At which strain along [111] under uniaxial stress does TiNiGe (half-Heusler) have a band gap of 0.66 eV? A deviation of up to 0.01 eV is accepted. The search uses LDA calculations run in CP2K 2026.2. Calculations can be performed at 0, +0.8, +1.6 and +2.4 % and at no other setting.

The first run is made at 0 %. It gives 0.72 eV. Run 1 used the outermost setting. The value was above the target. Settings past this end do not exist. The search therefore continues inward with +0.8 %. This run gives 0.69 eV.

A straight line through the last two runs reaches the target at about +1.60 %. The nearest available setting is +1.6 %. It gives 0.66 eV. The target of 0.66 eV is met within the tolerance. The search stops here.

The table below lists all runs described above, in the order in which they were made.

```
strain (%)	band gap (eV)
0	0.72
0.8	0.69
1.6	0.66
```